### Tuning the lattice parameter c of HfWMo2N4 (P2/m) by pressure

Target: a lattice parameter c of 5.7718 Å for HfWMo2N4 (P2/m), to within 0.0020 Å. Variable: pressure. Calculations: PBE, VASP 6.6.1. Calculations are available only at 0, 2, 4, 6 and 8 GPa.

The first run, at 0 GPa, gives 5.7794 Å.

It is known that pressure usually shortens the lattice parameters. As the value so far is too high, the search continued with 2 GPa. The result was 5.7707 Å. The deviation from the target 5.7718 Å is within the tolerance, so the search stops here.